For GaInN2 (R3m), the strain along [0001] under uniaxial stress giving a volume per atom of 13.51 Å³, within 0.02 Å³, was sought. The runs used PBEsol in VASP 6.6.1. Runs were available for -1.5, 0, +1.5 and +3 %, and only for these.

At 0 %, the starting point, the result was 13.40 Å³. The value so far was too low. Because stretching a crystal usually gives it more volume, the next run used +1.5 %, which gave 13.51 Å³. This was within the tolerance, and the search ended after two runs.